The question is which of 10 tin-doped crystals that contain boron has a maximum gap near the Fermi level of 1.21 eV. A tolerance of 0.10 eV is allowed. Each candidate is calculated one at a time with r2SCAN in the unnamed code.

From earlier calculations we have the following distances to the site's neighbours.

```
candidate  crystal structure                      defect  mean distance to neighbours (Å)
SiB3                    Imma  Sn-doped, cell of 32 atoms                           2.1809
AlInB2P4                Amm2  Sn-doped, cell of 32 atoms                           2.4769
AlGaB4N6                  Cm  Sn-doped, cell of 72 atoms                           2.0076
AlBO3                   R-3c  Sn-doped, cell of 40 atoms                           2.1860
GaBO3                   R-3c  Sn-doped, cell of 40 atoms                           2.1956
B3BiO6                    C2  Sn-doped, cell of 40 atoms                           2.0094
LiSiBO4                  I-4  Sn-doped, cell of 35 atoms                           2.0534
BP                  wurtzite  Sn-doped, cell of 72 atoms                           2.3342
AlCu2BS4                 I-4  Sn-doped, cell of 32 atoms                           2.5466
CrBO3                   R-3c  Sn-doped, cell of 40 atoms                           2.0614
```

Among tin-doped crystals that contain boron, a larger distance to the site's neighbours mostly goes with a smaller maximum gap near the Fermi level. Earlier results show this. We use it to pick the next candidate.

1. The first candidate is Sn-doped AlCu2BS4. Its maximum gap near the Fermi level comes out as 0.85 eV.
2. The value is too low. We choose Sn-doped AlInB2P4, whose distance to the site's neighbours is smaller, at 2.4769 Å. It returns 0.55 eV.
3. The value for Sn-doped AlInB2P4 moved further from the target. The tendency with distance to the site's neighbours does not hold here. The search proceeds. Being too low, the result points towards a smaller distance to the site's neighbours, so Sn-doped GaBO3 is tried next. Its distance to the site's neighbours is 2.1956 Å, and it yields 3.25 eV.
4. Too high. The next candidate needs a larger distance to the site's neighbours. We take Sn-doped BP, at 2.3342 Å. The result is 1.13 eV.

This crystal is the one we were looking for. The search ends.